Selecting one of the films with (110) faces by its ionisation energy

The aim of this search is an ionisation energy of 8.13 eV within 0.08 eV among 9 films with (110) faces. The ionisation energy of each candidate was calculated individually with PBE+D3(BJ) in Quantum ESPRESSO 7.5. All calculations used structures that had previously been relaxed with r2SCAN. For reference, the candidates and their band gap, known from earlier calculations, are:

| candidate | crystal structure | film | band gap (eV) |
|---|---|---|---|
| AlAs(110) | – | 14 Å, As at the surface | 0.88 |
| AlN(110) | zinc blende | 7.7 Å | 2.35 |
| Al7Sb2As5(110) | – | 14 Å, Sb at the surface | 0.38 |
| CdHgS2(110) | Pmn2_1 | 14.6 Å | 0.89 |
| GaAs(110) | zinc blende | 18.4 Å | 0.85 |
| NaNO2(110) | Imm2 | 14.8 Å | 2.35 |
| Al7As5P2(110) | – | 14 Å, P at the surface | 0.85 |
| LiF(110) | rock salt | 4.3 Å | 5.64 |
| ZnF2(110) | rutile | 13.6 Å | 3.17 |

Among films with (110) faces, a larger band gap has mostly gone with a higher ionisation energy in earlier results, and I chose candidates accordingly.

The ionisation energy of Al7As5P2(110), the first candidate, is 5.35 eV. The value is below the target. Moving to a larger band gap, I calculated ZnF2(110), whose band gap is 3.17 eV, and found 8.17 eV. The calculation for ZnF2(110) gives 8.17 eV, which meets the target of 8.13 eV.